Using HSE06 in VASP 6.6.1, I looked for the biaxial strain in its plane that brings the minimum direct gap of As2SeS2 (single layer) to 3.08 eV, to within 0.01 eV. I should mention that the geometries were relaxed with PBE before these calculations were done. Keep in mind that we can run it at -2, -1, 0, +1 and +2 %, and at no other setting.

I started at 0 %, which gave 3.18 eV. This is above the target, but a single run doesn't show which way to move. A second run at -1 % gave 3.15 eV. The direction was right, but the step was too small. The next run, at -2 %, gave 3.08 eV. This result is close enough to 3.08 eV, so no further runs are needed. The search took three runs in total.

The runs described so far are listed below in the order they were made.

\begin{tabular}{lr}
\hline
strain (\%) & minimum direct gap (eV) \\
\hline
0 & 3.18 \\
-1 & 3.15 \\
-2 & 3.08 \\
\hline
\end{tabular}